Target: a maximum zone-centre phonon frequency without LO shift of 1114 cm⁻¹ within 20 cm⁻¹, among 15 crystals that contain aluminium. Each candidate is calculated in turn with PET-OMAD-S in UPET. Mean atomic mass, already known, for each candidate:

```
candidate   structure  mean atomic mass (u)
Ti3AlC          Pm-3m                 36.52
TiTaAl5Mo      P4/mmm                 57.46
AlAg2Pt2As       P4mm                117.97
Al2AsP          P2_13                 39.96
Al2NiCu       Heusler                 44.05
Al2GaP3         I-4m2                 36.10
KAlTeS           Pmm2                 56.44
Ca6AlAu          C2/m                 58.05
ScAlB2N4          R3m                 18.70
Al6As2PN3          Cm                 32.06
Sc5AlN6         P-6m2                 27.98
Al6BiSb5        P-4m2                 81.64
YAl2InN4         C2/m                 39.21
Al2CuAg         P-6m2                 56.34
TaAl6W           C2/m                 65.84
```

Previous results for crystals that contain aluminium mostly pair a higher mean atomic mass with a lower maximum zone-centre phonon frequency without LO shift, and candidates are chosen accordingly. The first candidate, TaAl6W, gives 360 cm⁻¹. Below the target, so a lower mean atomic mass is tried next. ScAlB2N4, at 18.70 u, gives 1111 cm⁻¹. Match found after two runs: this crystal meets 1114 cm⁻¹ within tolerance.